For ScB2 (P6/mmm), runs with r2SCAN in the unnamed plane-wave code search for the pressure that brings the c-axis phonon-limited resistivity at 300 K to 9.19 μΩ cm, within 0.04 μΩ cm. At settings other than 0, 1.5, 3 and 6 GPa, no runs can be done.

At 0 GPa, the first run gives 9.41 μΩ cm.

Too high: that was the outcome of the first run, made at the end of the available range. With the search now confined to one side, 1.5 GPa is tried next and gives 9.19 μΩ cm.

The target of 9.19 μΩ cm is met within the tolerance, and the search is complete after two runs.